Target: a transverse strain of −0.36 % for Fe4Co3Pt (Cmmm), within 0.07 %. Setting varied: strain along [010] under uniaxial stress. Each run is calculated with PBEsol in the unnamed plane-wave code. The workflow accepts -2, -1, +1 and +2 % as settings and no others.

At +2 %, the first run yields −0.68 %. The result is too low, and because a crystal that is stretched in one direction usually shrinks across it, the search moves to +1 %. This run gives −0.34 %. This value is close enough to the target, and the search stops here. An interpolation between the runs puts the exact target of −0.36 % near +1.06 %.